To locate the thickness of a hydrogen-capped film with (001) faces at which Si (diamond) attains an electron affinity of 3.63 eV within 0.03 eV, we performed PBE calculations in Quantum ESPRESSO at several settings. Only the settings 4.1, 6.8, 9.5 and 12.2 Å are admissible in the runs, which means that the search proceeds over these values alone.

We begin at 12.2 Å, where the calculation yields 3.88 eV. The extreme setting used in the first run produced a value that was too high, which leaves only one side of the range open. The run with 9.5 Å follows and gives 3.79 eV. The last step went in the right direction but not far enough, so we continue further to 6.8 Å, which gives 3.62 eV. With this value inside the tolerance, the search is complete after three runs.